Search among crystals of space group I4mm for a target minimum direct gap

To find which of 16 crystals of space group I4mm has a minimum direct gap of 2.505 eV within 0.100 eV, I calculated the candidates one by one with r2SCAN in VASP. From earlier calculations, I have the following values of formation energy for the candidates.

| candidate | formation energy (eV/atom) |
|---|---|
| BaMg3Nb2Al2O12 | -2.9034 |
| BaCaTiO4 | -3.2713 |
| AlGaInN3 | -0.4060 |
| Ca3ZrHfO7 | -3.4652 |
| Ca3HfGeO7 | -3.0524 |
| Ge4PbTe2Se3 | -0.1708 |
| Pb5Te2SeS2 | -0.5573 |
| Cs2NiBrCl5 | -1.3997 |
| BaSr3Nb2Al2O12 | -3.2691 |
| Mg2ZrTiO6 | -3.0463 |
| ScGaInN3 | -0.7138 |
| SrTi2PbO6 | -3.0347 |
| TiWO5 | -2.5725 |
| Cs2SnI5Br | -1.2852 |
| ZrTiPb2O6 | -2.6633 |
| BaCa3Nb2Al2O12 | -3.2368 |

I picked the next candidate using a trend seen in earlier results for crystals of space group I4mm, where those with a higher formation energy mostly have a smaller minimum direct gap.

1. The first candidate is Cs2SnI5Br, whose minimum direct gap comes out as 0.552 eV.
2. Because this is too low, I picked Ca3HfGeO7 next, with a lower formation energy (-3.0524 eV/atom). The calculation yields 4.064 eV.
3. Linearly, the last two results suggest a formation energy of roughly -2.2679 eV/atom. The nearest remaining candidate, TiWO5 (-2.5725 eV/atom), gives 1.082 eV.
4. A linear estimate from the last two points gives a formation energy of about -2.8015 eV/atom, so I chose BaMg3Nb2Al2O12, whose formation energy of -2.9034 eV/atom is the nearest among the remaining candidates. This gives 1.296 eV.
5. To raise the result, I turned to Mg2ZrTiO6, which has a lower formation energy of -3.0463 eV/atom. Its result is 3.643 eV.
6. Since the result exceeds the target, the next candidate has a higher formation energy. I took SrTi2PbO6 (-3.0347 eV/atom) and obtained 2.451 eV.

That is within the tolerance of the target, and I stopped the search at this crystal.